Target: a volume per atom of 12.22 Å³, within 0.20 Å³. Candidates: 8 crystals that contain ruthenium. I calculate them one by one with PBEsol, in Quantum ESPRESSO.

Each candidate with its known mean atomic mass:

| candidate | structure | mean atomic mass (u) |
|---|---|---|
| FeRu | P4/nmm | 78.46 |
| Mn3RuTe8 | R-3 | 107.22 |
| CuRu | P4/mmm | 82.31 |
| Ca2ScRuO6 | Fm-3m | 32.22 |
| Pt5Rh2Ru7 | P3m1 | 134.91 |
| Al2CuPtRu2 | P4/mmm | 85.79 |
| Ni3Ru | Pmmn | 69.29 |
| RuGe2 | Cmce | 82.11 |

For crystals that contain ruthenium, I know from earlier results that the volume per atom is mostly larger when the mean atomic mass is higher. I pick candidates accordingly.

Starting with RuGe2: 15.98 Å³.

That is above the target. Next is Ca2ScRuO6, with a lower mean atomic mass of 32.22 u. Result: 12.09 Å³.

So this is the one, and I stop here.